We are looking among 8 crystals of space group Cm for one with a minimum direct gap of 2.96 eV, to within 0.07 eV. Each candidate is calculated separately with PBE+D3(BJ) in Quantum ESPRESSO. The following table collects the volume per atom of the candidates from earlier calculations.

```
candidate   volume per atom (Å³)
AlB7N8                      9.54
ZnSnS2                     20.99
GaIn3S4                    25.03
Al2BAsN4                    9.46
Br2Cl3F3                   23.62
AlAgBr2Cl2                 24.59
BiSbSe3                    26.69
Al2GaBN4                    9.47
```

Earlier results tell us that for crystals of space group Cm, the minimum direct gap is mostly smaller when the volume per atom is larger. That guides the choice here. For Br2Cl3F3, the first candidate, the minimum direct gap is 1.69 eV. To bring the value up we choose a smaller volume per atom: Al2GaBN4 has 9.47 Å³ and gives 2.99 eV. This is within the tolerance, so the search ends with this crystal after two runs.